Screening crystals of space group Imm2 for a target Debye temperature

Using MACE-MPA-0+D3(BJ) in MACE, I calculate the Debye temperature of 10 crystals of space group Imm2 one at a time until one reaches 298.3 K within 9.0 K. The table below lists the mean atomic mass of each candidate, which is already known.

| candidate | mean atomic mass (u) |
|---|---|
| Al2GaB2As5 | 51.99 |
| ScGa2N3 | 37.74 |
| Mg2ZnCd2S5 | 49.91 |
| TaNbSb2 | 129.34 |
| Ga2BP3 | 40.53 |
| Zr3Ge3N8 | 43.12 |
| Zn3Be2O5 | 29.42 |
| Al3In2As4P | 64.12 |
| Al3SbAs2 | 58.76 |
| Mg2Zn3O5 | 32.47 |

In earlier results for crystals of space group Imm2, the Debye temperature mostly went down when the mean atomic mass went up. This guides the search.

For Al3SbAs2, the first candidate, the Debye temperature comes out as 321.9 K.

Too high, so I move to a higher mean atomic mass and pick Al3In2As4P (64.12 u). The result is 300.6 K.

This crystal meets the target, and I end the search.